Biaxial strain in the (100) plane as a control parameter for the mean nearest-neighbour distance of Ge5Sn (Imm2)

The aim was to identify the biaxial strain in the (100) plane at which Ge5Sn (Imm2) has a mean nearest-neighbour distance of 2.5233 Å, within 0.0020 Å. To this end, PBEsol calculations were carried out with GPAW. Runs can be performed only at the settings 0, +0.8, +1.6 and +2.4 %, and no intermediate values are accessible.

The first calculation, performed at +0.8 %, yielded 2.5008 Å.

The value obtained so far was too low. Since stretching a crystal usually moves its atoms apart, the search moved to +2.4 %, which gave 2.5243 Å. Agreement within the tolerance was thereby reached after two runs, and the search was ended.